The ionisation energy of AlGaIn2Sb4 (Cm) as a function of thickness of a film with (010) faces

The question here is which thickness of a film with (010) faces gives AlGaIn2Sb4 (Cm) an ionisation energy of 4.647 eV, within 0.010 eV, and we settled it with PBE calculations in CP2K. Calculations are available only at 4.5, 6.8, 9.1 and 11.4 Å, so the answer is limited to these settings.

The search began at 6.8 Å, where the value is 4.722 eV. As the result is too high and the direction is not yet known, a second run at 9.1 Å followed, giving 4.683 eV. That step went the right way but not far enough, so we moved further to 11.4 Å, which gives 4.647 eV. The result falls within the tolerance, so no further runs are needed. In total the search took three runs.